The question is which pressure brings the volume per atom of Sr3Hf2SnO9 (P4/mmm) to 13.289 Å³ within 0.030 Å³. It is answered by runs with PET-OMat-S+D3(BJ) in UPET. Runs are possible only at 0, 2.5, 5 and 7.5 GPa.

At 0 GPa, the first calculation gives 13.852 Å³. So far the value is too high. It is known that pressure lowers the volume per atom. This points to 2.5 GPa as the next setting. The result is 13.647 Å³. Joined by a straight line, the last two runs reach the target at about 6.9 GPa. So the next run is at 7.5 GPa, the nearest setting available. It gives 13.281 Å³. This is within the tolerance of the target. The search ends with three runs in total.